At which pressure does LuAuGe (P6_3mc) have a volume per atom of 17.78 Å³? A deviation of up to 0.08 Å³ is accepted. The search uses PBEsol calculations run in the unnamed code. The set of accessible settings is limited to 0, 4, 8 and 12 GPa.

At 0 GPa, the first run gives 19.45 Å³. Status: the value is too high. Known relation: pressure lowers the volume per atom. Next setting: 4 GPa. Result: 18.79 Å³. The last two results define a straight line. It meets the target near 10.1 GPa. The next run is at 12 GPa, the nearest available setting, and gives 17.75 Å³. This value is within the tolerance around the target of 17.78 Å³. The search is complete after three runs.